## Identifying a crystal with the required band gap among crystals of space group Cm that contain tellurium

The aim is to identify which of 8 crystals of space group Cm that contain tellurium has a band gap of 0.259 eV, within 0.030 eV. The band gap is calculated for one candidate at a time, using WC in FLEUR. The geometries were taken from an earlier relaxation carried out with PBEsol.

The following table lists the candidates and their known mean atomic mass.

```
candidate    mean atomic mass (u)
Ge2Sb2Te5                     114
Ge3TeSeS                       76
Ge2Bi2Te5                     133
SnPb3Te2Se2                   144
Ge2TeS                         76
MnHgTe2                       128
MnCdTe2                       106
MnZnTe2                        94
```

Earlier results for crystals of space group Cm that contain tellurium show that those with a higher mean atomic mass mostly have a smaller band gap. This relation is used to guide the choice of candidates. The first candidate is MnCdTe2, whose band gap comes out as 0.933 eV. This is too high, so a crystal with a higher mean atomic mass is chosen next: SnPb3Te2Se2, with a mean atomic mass of 144 u. It gives 0.000 eV. Fitting a straight line to the last two points gives a mean atomic mass of roughly 133 u for the target. Among the candidates left, Ge2Bi2Te5, with 133 u, is closest. Its result is 0.242 eV. This is the crystal that was sought, and the search concludes here.